To find which of 9 crystals of space group I4/mmm reaches a transverse speed of sound of 2.389 km/s within 0.070 km/s, we ran PET-OMat-S calculations in UPET 0.3.1, one candidate at a time. For each candidate, the mean atomic mass was known beforehand:

```
candidate,mean atomic mass (u)
MnFe3Pd4,81
Y2GaN3,48
TiMo8,91
Ir2RuSi6,73
W2MoSi6,70
NiAgRh2,93
SnPb2SeS2,113
Ca4P2O,34
Co2NiPt,93
```

Among crystals of space group I4/mmm, a higher mean atomic mass had mostly gone with a lower transverse speed of sound in earlier results, and we chose candidates accordingly.

We started with W2MoSi6, which gave 4.342 km/s.

The value was above the target. We moved to a higher mean atomic mass and took SnPb2SeS2 (113 u), which gave 1.840 km/s.

This was too low, so a crystal with a lower mean atomic mass came next: NiAgRh2, whose mean atomic mass is 93 u. It gave 2.365 km/s.

That matched the target of 2.389 km/s, and no further crystals were checked.